I want to find the strain along [110] under uniaxial stress at which ZrHf2NbO8 (P-4m2) has a density of 8.31 g/cm³, within 0.01 g/cm³. For this, I run PBE calculations in VASP. My calculations are restricted to the settings -1.5, -0.75, 0, +0.75 and +1.5 %, so I cannot evaluate any value in between.

The first run, at 0 %, gives 8.28 g/cm³. The last run left the value too low. Given that stretching a crystal usually lowers its density, the next setting should be -1.5 %. With it I get 8.34 g/cm³. The linear estimate from the last two runs is about -0.75 %. The closest setting is -0.75 %. It gives 8.31 g/cm³. With this the target is met, and I close the search after three runs.